The question: at which pressure does the density of Nb2C (CdI2 type) reach 8.03 g/cm³, within 0.02 g/cm³? We answer it with PBEsol calculations in the unnamed code. Only 0, 3, 6 and 12 GPa can be used as settings.

The search begins at 0 GPa, where the value is 7.93 g/cm³. The current result is too low. We know that pressure raises the density. So we move to 3 GPa. The result there is 8.03 g/cm³. This is within the tolerance. The search ends after two runs.